# Searching over the biaxial strain in the (100) plane for a target in-plane stress in Si3Sn2 (Imm2)

We look for the biaxial strain in the (100) plane that brings the in-plane stress of Si3Sn2 (Imm2) to -0.7 GPa, with a tolerance of 0.1 GPa, using LDA calculations in SIESTA. The runs are restricted to -1, -0.5, +0.5 and +1 %, and no other settings can be used.

The first run, at +1 %, gives 1.4 GPa. Our value is too high. It is known that more stretching needs more tensile stress, so the search continues with +0.5 %. This gives 0.7 GPa. A linear estimate from the last two runs puts the target at about -0.50 %. The nearest setting we can use is -0.5 %, giving -0.7 GPa. The target of -0.7 GPa is met within the tolerance, and the search ends here.